Our target is a minimum direct gap of 0.774 eV for PdPtSe2S2 (P-1), within 0.010 eV. We vary the strain along [001] under uniaxial stress and calculate each setting with r2SCAN+rVV10 in VASP 6.6.1. rev-vdW-DF2 supplies the relaxed structures on which these calculations rest. Runs are available at -3, -2, -1 and 0 % and at no other setting, so the answer must be one of these.

The first run, at 0 %, gives 0.943 eV. Our first choice is the setting at one end of the range, and the result is too high. Only one side is left to search. We continue with −1 %, which gives 0.858 eV. We fit a straight line to the last two runs and read off about −2.0 %. The run at −2 %, nearest to that, gives 0.776 eV. That value lies close enough to the target, 0.774 eV, and we stop after three runs.

The table below lists every run described above, in the order in which we made them.

\begin{tabular}{lr}
\hline
strain (\%) & minimum direct gap (eV) \\
\hline
0 & 0.943 \\
-1 & 0.858 \\
-2 & 0.776 \\
\hline
\end{tabular}